**Searching crystals of space group R3 for a chosen band gap**

Among 14 crystals of space group R3, which one has a band gap of 2.098 eV (within 0.200 eV)? We compute candidates singly with LDA in VASP.

The mean atomic mass is known beforehand for every candidate, as the table shows.

```
candidate,mean atomic mass (u)
LiHfTiBiO6,53.83
Al4CuPt3,94.59
Li2TaSbO6,41.26
YAl3O6,26.58
Co3RuSi4,48.78
In4AgAu3,144.76
MgHfBi2O6,71.67
Ni4Si3Ge,48.96
Na2Li2Ta3NbO12,44.38
HfTiPd2O6,53.52
Ag2BiSbO6,64.25
Mg2HfGeO6,39.57
Co4Si3Ge,49.08
BaSr2Al3Si3H3,40.07
```

Among crystals of space group R3, a higher mean atomic mass mostly goes with a smaller band gap, according to earlier results. This guides our choice of candidates.

The search begins with Co4Si3Ge and obtains 0.000 eV. We need a lower mean atomic mass and take YAl3O6, with 26.58 u. It returns 5.154 eV. Fitting a straight line to the last two results places the target at a mean atomic mass of about 39.92 u. BaSr2Al3Si3H3, at 40.07 u, is the closest of those left, and its result is 0.452 eV. A linear estimate from the last two results suggests a mean atomic mass of roughly 35.35 u. The closest remaining candidate is Mg2HfGeO6 (39.57 u), which yields 4.199 eV. After four runs, the search stops short of the target of 2.098 eV. Together, the rule and the results place the mean atomic mass between 39.57 u and 40.07 u, but no untried candidate lies in that interval. BaSr2Al3Si3H3 comes closest, at 0.452 eV.